### Finding the strain along [001] under uniaxial stress that gives Zn3P2O8 (C2/c) the required transverse strain

Target: a transverse strain of −0.603 % for Zn3P2O8 (C2/c), within 0.060 %. Setting varied: strain along [001] under uniaxial stress. Method: MACE-MPA-0 in MACE 0.3.16. For this question, the choice is limited to -2.4, -1.2, +1.2 and +2.4 %, since those are the only settings at which runs are possible.

The first run, at −1.2 %, gives 0.284 %.

The current value is too high, and a crystal that is stretched in one direction usually shrinks across it. This points to +1.2 % as the next setting. The run gives −0.296 %.

From a linear estimate through the last two points, the target should be reached at roughly +2.5 %. Running at the nearest setting, +2.4 %, gives −0.605 %.

That meets the target within the tolerance, which ends the search after three runs.

For reference, every run is collected in the following table in the order it was carried out.

| strain (%) | transverse strain (%) |
|---|---|
| −1.2 | 0.284 |
| 1.2 | −0.296 |
| 2.4 | −0.605 |